The task is to find, among 16 films that contain nitrogen, a crystal whose ionisation energy lies within 0.090 eV of 5.353 eV. Candidates are calculated one after the other with LDA in SIESTA. The crystal structures had been relaxed with r2SCAN before these calculations. The table below collects the band gap of the candidates, as found in earlier calculations.

```
candidate       crystal structure    film  band gap (eV)
Ge2N2O(110)                Cmc2_1   9.8 Å          2.018
BN(110)               zinc blende  15.3 Å          2.409
Ge3N4(0001)                P6_3/m   4.6 Å          0.459
CaCd2C3N6(010)               C2/m  16.0 Å          2.526
HfGeN2O(010)                   Cc  12.3 Å          1.960
InN(10-10)               wurtzite   9.2 Å          0.448
Ga5P4N(100)                  Imm2   7.4 Å          1.426
AlN(110)                rock salt  15.7 Å          1.257
LiGe2N3(110)               Cmc2_1  14.3 Å          2.578
Mg2TaN3(010)                 C2/m   9.2 Å          0.560
Al2GaInN4(100)                I-4  11.3 Å          0.481
NbN(110)                   I4_1md  17.5 Å          0.248
ZnSiN2(100)                Pna2_1   7.9 Å          2.187
AlGaPN(11-20)                P3m1   5.2 Å          1.074
ScInN2(11-20)                R-3m  14.8 Å          0.565
Al2PN(11-20)                 P3m1   6.9 Å          1.492
```

Earlier results for films that contain nitrogen show that those with a larger band gap mostly have a higher ionisation energy. This guides the choice of the next candidate.

LiGe2N3(110) is calculated first. Its ionisation energy is 5.876 eV. The result is too high. Turning to a smaller band gap, the next candidate is ZnSiN2(100) (2.187 eV), which gives 5.675 eV. A straight line through the last two results puts the target at a band gap of about 1.561 eV. Of the candidates left, Al2PN(11-20) comes nearest (1.492 eV), and it gives 5.293 eV. This crystal is the one that was looked for, and the search ends after three runs.